Which biaxial strain in the (010) plane brings the density of Sc2AlGaIn2N6 (Pm) to 6.10 g/cm³, within 0.01 g/cm³, can be answered with PBE calculations in VASP, and that is what was done here. The calculations can only be done at -1, -0.5, 0, +0.5 and +1 %, not at values in between.

At −0.5 %, the first result is 6.20 g/cm³.

At this point the result is too high. We know that stretching a crystal usually lowers its density, so the search moves to +0.5 %, and that run gives 6.11 g/cm³.

That falls within the tolerance, so no further runs are needed.